Which of 13 crystals of space group I4_1md has an elastic constant C13 of 42 GPa, within 4 GPa? The elastic constant C13 is calculated for one candidate at a time, with PET-OMAD-S in UPET. Earlier calculations provide the formation energy of every candidate. The values are shown below.

\begin{tabular}{lr}
\hline
candidate & formation energy (eV/atom) \\
\hline
TaP & -1.030 \\
LaAlSi & -0.574 \\
TaAs & -0.599 \\
MgAl2Se2S2 & -1.081 \\
NbAs & -0.744 \\
CaPdTe & -1.028 \\
WAs & 0.123 \\
NbP & -1.100 \\
MoAs & -0.252 \\
LaAlGe & -0.655 \\
Al2TeS2 & -0.854 \\
SrPdTe & -1.117 \\
BaPdTe & -1.159 \\
\hline
\end{tabular}

A trend known from earlier results for crystals of space group I4_1md was used: a higher formation energy mostly goes with a higher elastic constant C13.

For the first candidate, TaP, a value of 138 GPa is found. Since the value is too high, a candidate with a lower formation energy is chosen. BaPdTe (-1.159 eV/atom) gives 41 GPa. The target 42 GPa is thereby met, so this crystal was taken as the one looked for.